Determination of the biaxial strain in the (001) plane that yields a target volume per atom in MgZn3O4 (Cm)

For MgZn3O4 (Cm), the biaxial strain in the (001) plane is sought that yields a volume per atom of 12.65 Å³, with a tolerance of 0.02 Å³. Answers are obtained from PW91 calculations carried out with SIESTA 5.4.2. Runs could be performed exclusively at 0, +1.5, +3 and +4.5 %, and no intermediate settings were considered.

At 0 %, the first result is 12.34 Å³. The current value is too low. As stretching a crystal usually gives it more volume, the appropriate next setting is +3 %, for which the calculation returned 12.65 Å³. The value thus meets the target of 12.65 Å³ within the stated tolerance, and the search ends here after two runs.